### Tuning the minimum direct gap of NaBiO2 (C2/c) by strain along [001] under uniaxial stress

This section describes a search for the strain along [001] under uniaxial stress that brings the minimum direct gap of NaBiO2 (C2/c) to 1.194 eV, with a tolerance of 0.005 eV. All runs use PBE in VASP 6.6.1. Runs are possible at the following settings only: -1.5, -0.75, 0, +0.75 and +1.5 %.

The first run is made at 0 % and gives 1.182 eV. With the value too low and the direction unknown, the next run is placed at -1.5 %, where 1.234 eV is found. Between -1.5 % and 0 %, where the target is known to lie, a run at -0.75 % is made and gives 1.208 eV. Neither -0.75 % nor 0 % gives a result within the tolerance, although the target of 1.194 eV lies between their results and no setting exists between them. The nearest result is 1.182 eV, obtained for 0 %. By straight-line interpolation, the target would be reached at about -0.35 %.